Choosing the thickness of a film with (100) faces that gives WO3 (P4/ncc) a wanted electron affinity

The question here is at which thickness of a film with (100) faces the electron affinity of WO3 (P4/ncc) reaches 6.622 eV, within 0.090 eV, and we answer it with PBEsol calculations in VASP. Keep in mind, though, that runs are possible at 5.3, 7.9, 10.5 and 13.2 Å and nowhere in between.

Beginning at 5.3 Å, the result is 5.661 eV.

An extreme setting was tried first, and its value is too low. The search therefore moves to the remaining side, starting with 7.9 Å, which yields 6.676 eV. That is close enough, and with two runs made the search is finished.